Which of 13 oxygen-doped crystals that contain nitrogen has a substitution energy of -1.22 eV, within 0.09 eV? We calculate the substitution energy one candidate at a time with SevenNet-l3i5+D3(BJ) in SevenNet. Known values of the distance to the site's neighbours, taken from earlier calculations, are given for all candidates in the table.

| candidate | crystal structure | defect | mean distance to neighbours (Å) |
|---|---|---|---|
| GaN | zinc blende | O-doped, cell of 32 atoms | 2.04 |
| Ge3N4 | P31c | O-doped, cell of 28 atoms | 1.94 |
| ZnGeN2 | P3m1 | O-doped, cell of 36 atoms | 2.03 |
| Sc3Al2N5 | R-3m | O-doped, cell of 40 atoms | 2.21 |
| YSc4GaN6 | P2/m | O-doped, cell of 24 atoms | 2.28 |
| InAlN2 | P3m1 | O-doped, cell of 48 atoms | 2.27 |
| LaBN2 | P-1 | O-doped, cell of 24 atoms | 1.42 |
| AlN | wurtzite | O-doped, +2.4% biaxial strain in the (0001) plane, cell of 48 atoms | 1.98 |
| Si3Ge3N8 | R3 | O-doped, cell of 28 atoms | 1.90 |
| Ga3P2N | P3m1 | O-doped, cell of 24 atoms | 2.31 |
| B3PN2 | R32 | O-doped, cell of 36 atoms | 1.48 |
| GaAl3N4 | Pm-3m | O-doped, cell of 32 atoms | 2.10 |
| ScIn3N4 | P3m1 | O-doped, cell of 32 atoms | 2.18 |

For oxygen-doped crystals that contain nitrogen, earlier results mostly pair a larger distance to the site's neighbours with a lower substitution energy. Candidates are picked with this in mind.

A first run on O-doped ScIn3N4 yields -2.97 eV. Too low. Moving to a smaller distance to the site's neighbours, we try O-doped B3PN2 (1.48 Å) and get -0.61 eV. Too high. Moving to a larger distance to the site's neighbours, we try O-doped Si3Ge3N8 (1.90 Å) and get -0.48 eV. Contrary to the rule of thumb, O-doped Si3Ge3N8 moved further from the target. Distance to the site's neighbours alone does not decide the outcome, and we carry on. With the result too high, we turn to O-doped GaAl3N4, which has a larger distance to the site's neighbours (2.10 Å). Result: -1.19 eV. This crystal is the one sought, so the search ends after four runs.